We want to find the biaxial strain in the (100) plane at which ZrHf3O8 (P-4m2) has a volume per atom of 11.279 Å³, to within 0.010 Å³, using PBE in Quantum ESPRESSO. Runs are only possible at the following settings: -1.5, -1, -0.5 and 0 %.

At 0 %, the first calculation yields 11.386 Å³. Our current value is too high. Physics points the way here: stretching a crystal usually gives it more volume. Following that, we moved to −0.5 % and obtained 11.318 Å³. Fitting a straight line through the two most recent results gives about −0.79 %, and the nearest setting, −1 %, yields 11.249 Å³. We have to stop here without a match. The settings −1 % and −0.5 % sit next to each other, and their results bracket the target of 11.279 Å³, but both miss it by more than the tolerance allows. The better one is −1 %, at 11.249 Å³, and a straight line between them crosses the target near −0.78 %.